## Selecting crystals that contain sodium by their Young's modulus

Among 13 crystals that contain sodium, we searched for one with a Young's modulus of 30 GPa to within 2 GPa. Each candidate was calculated in turn with vdW-DF-cx as implemented in SIESTA.

The table below lists the mean nearest-neighbour distance of each candidate, taken from earlier calculations.

<table>
<tr><th>candidate</th><th>structure</th><th>mean nearest-neighbour distance (Å)</th></tr>
<tr><td>NaBr</td><td>rock salt</td><td>3.00</td></tr>
<tr><td>Na3LiH4</td><td>Pm-3m</td><td>2.36</td></tr>
<tr><td>KNaAl2Te4</td><td>I422</td><td>2.88</td></tr>
<tr><td>Na4Br3F</td><td>Pm-3m</td><td>2.90</td></tr>
<tr><td>Na2BrF</td><td>P4/mmm</td><td>2.77</td></tr>
<tr><td>Rb2NaYF6</td><td>Fm-3m</td><td>2.38</td></tr>
<tr><td>NaGa2TlTe4</td><td>I422</td><td>2.87</td></tr>
<tr><td>Na4BrF3</td><td>Pm-3m</td><td>2.61</td></tr>
<tr><td>NaF</td><td>rock salt</td><td>2.36</td></tr>
<tr><td>NaLi2P</td><td>Heusler</td><td>2.73</td></tr>
<tr><td>Cs2NaYF6</td><td>Fm-3m</td><td>2.40</td></tr>
<tr><td>Na2MgHg</td><td>P6_3/mmc</td><td>2.97</td></tr>
<tr><td>NaLi2As</td><td>Heusler</td><td>2.81</td></tr>
</table>

For crystals that contain sodium, earlier results indicate that the Young's modulus is mostly lower where the mean nearest-neighbour distance is larger. The choice of candidates follows this trend. The first calculation, for Na4Br3F, gave 36 GPa. To lower the result, the next candidate needed a larger mean nearest-neighbour distance. NaBr, with 3.00 Å, gave 30 GPa. It is therefore the crystal that was looked for. The search required two runs.